# Target Fermi velocity for TiNbC2 (R-3m): search over shear strain between [1-100] and [11-20]

At which shear strain between [1-100] and [11-20] does the Fermi velocity of TiNbC2 (R-3m) reach 6.434 ×10⁵ m/s, within 0.005 ×10⁵ m/s? Calculations with r2SCAN in VASP 6.6.1 answer this. Runs are possible only at 0, +1.8, +3.6 and +5.4 %.

Run 1 at 0 %: 6.491 ×10⁵ m/s.

Result of the first run, at the edge of the range: too high. The search therefore moves to the only side left and runs +1.8 %, obtaining 6.462 ×10⁵ m/s.

From a straight line through the last two results, the target lies near +3.5 %. At +3.6 %, the closest available setting, the result is 6.431 ×10⁵ m/s.

With this result inside the tolerance, the search for 6.434 ×10⁵ m/s is complete.